To find a crystal with an effective hole mass of 0.085 mₑ, within 0.020 mₑ, among 9 crystals of four elements, the candidates are calculated successively with r2SCAN+rVV10 in VASP. Relaxation of the crystal structures was carried out in advance with rVV10.

For each candidate, the band gap has been determined in earlier calculations. These values are collected below.

| candidate | band gap (eV) |
|---|---|
| InGeSb3S7 (P3m1) | 0.7 |
| ScGe2SbTe5 (P3m1) | 0.4 |
| GeSb2Te2Se2 (R3m) | 0.4 |
| Ge4TeSe2S (Pm) | 0.8 |
| GeBi3SbSe7 (P3m1) | 0.4 |
| GeBiSbTe4 (R-3m) | 0.5 |
| ScBiSb2Te6 (Cm) | 0.7 |
| GeBiSb3S7 (P3m1) | 0.6 |
| GeBiSb3Te7 (P3m1) | 0.4 |

Previous results for crystals of four elements indicate that the effective hole mass is mostly larger where the band gap is larger. This relation informs the selection.

1. For GeBiSb3Te7, the first candidate, the calculation yields 0.058 mₑ.
2. Being too low, this value points to a crystal with a larger band gap. GeBiSbTe4, with 0.5 eV, is calculated next and gives 0.082 mₑ.

The result matches the target of 0.085 mₑ, so this crystal is the one sought.